Which pressure gives CoCu5Sn2 (Pmm2) a mean nearest-neighbour distance of 2.5469 Å, within 0.0040 Å? Calculations with r2SCAN in the unnamed code settle this. The workflow accepts only 0, 2.5, 5 and 10 GPa as settings, so the answer has to come from this list.

The first run, at 0 GPa, gives 2.5777 Å. So far the result is too high. We know that pressure usually brings the atoms closer together, so the next run uses 2.5 GPa and gives 2.5679 Å. Fitting a straight line to the last two runs puts the target near 7.9 GPa. We take 10 GPa, the closest setting, which yields 2.5403 Å. The target lies between the results at 2.5 GPa and 10 GPa, so we try 5 GPa, which lies between them. It gives 2.5583 Å. Our runs at 5 GPa and 10 GPa enclose 2.5469 Å, but both miss it by more than the tolerance, and no setting lies between them. We therefore report 10 GPa as the closest, with 2.5403 Å. A linear estimate places 2.5469 Å at about 8.2 GPa.